## The biaxial strain in the (001) plane required for a chosen density in Pd (fcc)

The density of Pd (fcc) depends on the biaxial strain in the (001) plane. We seek the setting that gives 12.22 g/cm³, within 0.01 g/cm³, using calculations with PET-OMAD-S in UPET. Runs may be carried out at -2, -1, 0, +1 and +2 %, and at no other settings.

Starting at +1 %, we obtain 12.13 g/cm³.
We know from physics that stretching a crystal usually lowers its density. With the present value too low, the appropriate next setting is -1 %, and the calculation there gives 12.18 g/cm³.
A straight line through the last two runs reaches the target at about -2.6 %. The nearest available setting is -2 %, which gives 12.22 g/cm³.
The result is within the tolerance, so the target of 12.22 g/cm³ is met and no further runs are needed.

The runs described above are collected in the following table, in the order in which they were carried out.

| strain (%) | density (g/cm³) |
|---|---|
| 1 | 12.13 |
| -1 | 12.18 |
| -2 | 12.22 |